Adjusting the biaxial strain in the (0001) plane to bring SrMgSe2 (R-3m) to a target minimum direct gap

At what biaxial strain in the (0001) plane does the minimum direct gap of SrMgSe2 (R-3m) reach 2.166 eV, within 0.020 eV? To be settled by PBE calculations in FLEUR MaX-R8.1. Structures were relaxed beforehand with PBEsol. Possible settings for the runs: -1.5, -0.75, 0, +0.75 and +1.5 % only.

First run at 0 %: 2.359 eV.
Too high so far, and one run does not show which way to move. Second run at -0.75 %: 2.445 eV.
From a linear estimate the target lies at about +1.68 %. The run at +1.5 %, as near as is available, gives 2.169 eV.
Inside the tolerance, so search finished. Total: three runs.